For Si6GeSnC4 (Cm), the question is at which biaxial strain in the (001) plane the mean nearest-neighbour distance reaches 2.0119 Å, within 0.0006 Å. Calculations with PET-OMat-S in UPET answer it one run at a time. Only the following settings can be computed: -0.5, 0, +0.5 and +1 %.

At +0.5 %, the starting point, the result is 2.0156 Å. With the current result too high, physics offers a clear hint: stretching a crystal usually moves its atoms apart. Following that hint, the search moves to -0.5 %, which gives 2.0079 Å. A straight line through the last two runs reaches the target at about +0.02 %. The nearest available setting is 0 %, which gives 2.0122 Å. This is close enough to the target of 2.0119 Å, so the search stops after three runs.